The task is to find, among 10 crystals that contain caesium, the one with a shear modulus of 10 GPa within 1 GPa. Calculations with PBEsol in VASP 6.6.1 treat the candidates one by one. Earlier calculations provide the volume per atom of every candidate. The table shows these values.

\begin{tabular}{lrr}
\hline
candidate & structure & volume per atom (Å³) \\
\hline
Cs2CdPbF6 & Fm-3m & 19.93 \\
CsSr2AsCl2 & P-6m2 & 33.21 \\
Cs2NaYF6 & Fm-3m & 18.20 \\
Cs3MgCl5 & I4/mcm & 33.96 \\
CsMg4P3 & P4/mmm & 24.60 \\
Cs2ReCl6 & Fm-3m & 29.59 \\
Cs2NaScF6 & Fm-3m & 16.99 \\
Cs2HgS & Heusler & 35.45 \\
CsSn2AsBr2 & P-6m2 & 32.37 \\
CsZnBi & P4/nmm & 34.55 \\
\hline
\end{tabular}

The search relies on a trend from earlier results for crystals that contain caesium: where the volume per atom is larger, the shear modulus is mostly lower. The first result, for Cs2HgS, is 8 GPa. That is too low, so the next candidate has a smaller volume per atom: CsSr2AsCl2, with a volume per atom of 33.21 Å³. It gives 13 GPa. By a linear estimate, the target corresponds to a volume per atom of about 34.55 Å³. Of the candidates left, CsZnBi with 34.55 Å³ comes closest and returns 10 GPa. This matches the target of 10 GPa, and the search ends after three runs.